This entry records a search among 10 barium-doped crystals for one with a change in volume per atom of 4.37 %, within 0.10 %. Candidates are calculated one after another with r2SCAN, using the unnamed plane-wave code.

The distance to the site's neighbours of each candidate, known from earlier calculations, is listed below.

| candidate | crystal structure | defect | mean distance to neighbours (Å) |
|---|---|---|---|
| YScInN3 | P3m1 | Ba-doped, cell of 36 atoms | 2.587 |
| Cs3RbF4 | Pm-3m | Ba-doped, cell of 32 atoms | 2.619 |
| ThOs2B2 | Fddd | Ba-doped, cell of 30 atoms | 3.081 |
| HfSiO4 | I4_1/amd | Ba-doped, cell of 48 atoms | 2.479 |
| La2Mg17 | R-3m | Ba-doped, cell of 38 atoms | 3.851 |
| SrYCoO4 | I4mm | Ba-doped, cell of 35 atoms | 2.689 |
| SrCa5 | C2/m | Ba-doped, cell of 36 atoms | 4.045 |
| ThCN | C2/m | Ba-doped, cell of 24 atoms | 2.707 |
| Y2Si2O7 | P2_1/m | Ba-doped, cell of 44 atoms | 2.749 |
| KCaCO3F | P-6m2 | Ba-doped, cell of 28 atoms | 2.757 |

Among barium-doped crystals, a larger distance to the site's neighbours has mostly gone with a smaller change in volume per atom in earlier results. The search uses this to pick the next candidate. Starting with Ba-doped YScInN3, the result is 2.58 %. Too low, so Ba-doped HfSiO4 is chosen next for its smaller distance to the site's neighbours of 2.479 Å. Its result is 4.32 %. With this result the crystal sought has been found, and the search ends.